The biaxial strain in the (001) plane needed for a set density of RbKDy2S4 (C2/m)

Which biaxial strain in the (001) plane brings the density of RbKDy2S4 (C2/m) to 4.43 g/cm³ within 0.01 g/cm³? PBE runs in the unnamed plane-wave code decide it. Settings other than -3, -2, -1 and 0 % cannot be run.

Run 1, at -3 %, gives 4.63 g/cm³. Value too high. Because stretching a crystal usually lowers its density, the search moves to -1 %. Result: 4.49 g/cm³.

A straight line through the last two results points to about -0.1 %. 0 % is the nearest setting and gives 4.43 g/cm³. The target of 4.43 g/cm³ is met within tolerance, so the search stops here.